Using PBE+D3 in GPAW, runs at several settings of thickness of a hydrogen-capped film with (11-20) faces are made until the electron affinity of SiC (wurtzite) lies within 0.020 eV of 2.254 eV. The crystal structures were relaxed beforehand with another method, PBEsol. The setting must be one of 4.6, 6.2, 7.7 and 9.2 Å, as no other runs are possible.

At 7.7 Å, the first run gives 2.124 eV. The result lies below the target. To find the direction, a second run is made at 4.6 Å: 1.851 eV. The last step went the wrong way, so the next run is at 9.2 Å, on the other side. It gives 2.263 eV. This is within the tolerance, so the search ends here.